Among 14 crystals of space group I4/mmm, we look for one whose mean nearest-neighbour distance comes to 2.54 Å, allowing 0.03 Å either way. We calculate the mean nearest-neighbour distance with PBE in GPAW, one crystal at a time.

The table below lists the mean atomic mass of each candidate, which is already known:

```
candidate  mean atomic mass (u)
Mg2ZnAs2                     53
Sr2Bi                       128
YRu2P2                       71
Cd2SnSe3                     97
K2MgCl4                      35
YAg2P2                       73
Al2AgS4                      41
Ni2PdPt                     105
TiBe12                       12
La2CoO4                      57
MnNi2Pd                      70
LaCo2P2                      64
CoNi2Pd                      71
Pb3SeS2                     127
```

When we choose among the candidates, a pattern from earlier results helps. In crystals of space group I4/mmm, those with a higher mean atomic mass mostly also have a larger mean nearest-neighbour distance. We begin the search with Cd2SnSe3. The result is 2.85 Å. Since the value exceeds the target, the next candidate should have a lower mean atomic mass. The calculation for LaCo2P2, whose mean atomic mass is 64 u, gives 2.41 Å. Joining the last two results with a straight line points to a mean atomic mass near 74 u. We choose YAg2P2, whose mean atomic mass of 73 u is closest, and get 2.63 Å. If we draw a straight line through the last two results, it reaches the target at a mean atomic mass of roughly 69 u. The closest remaining candidate is MnNi2Pd (70 u), which gives 2.61 Å. The search has now run its course without finding the crystal it was looking for. Based on the results and the rule we followed, the mean atomic mass of that crystal should lie between 64 u and 70 u. The remaining candidates all lie outside this range. For reference, the closest result was that of MnNi2Pd, at 2.61 Å.